We want to know at which biaxial strain in the (110) plane the maximum zone-centre phonon frequency without LO shift of C (diamond) reaches 1603.1 cm⁻¹, within 3.0 cm⁻¹. We answer this with AIREBO calculations in LAMMPS 22 Jul 2025. Runs are available at 0, +1, +2 and +3 % and at no other settings.

Starting at +2 %, we get a result of 1582.0 cm⁻¹. The result is too low, but a single run says nothing about which way to go. A second run at 0 % gives 1627.7 cm⁻¹. The linear estimate from the last two runs is about +1.1 %. The nearest setting we can use is +1 %, and it gives 1604.8 cm⁻¹. This is within the tolerance, so the search is complete.